Here we're looking for the pressure that gives SrHfTi2O6 (P4/mmm) a lattice parameter a of 3.853 Å, within 0.002 Å. The calculations are done with r2SCAN in VASP. Keep in mind that the choices are 0, 2, 4 and 6 GPa. We can't do a run at any other setting.

Our first run is at 0 GPa, and it comes out at 3.879 Å. So far the result is too high. The physics helps here: pressure usually shortens the lattice parameters. Following that, we pick 2 GPa, which comes out at 3.866 Å. The linear estimate from the last two runs puts the target at about 4.0 GPa. At 4 GPa, the nearest option, we get 3.853 Å. That lands inside the tolerance around the target of 3.853 Å, so we stop.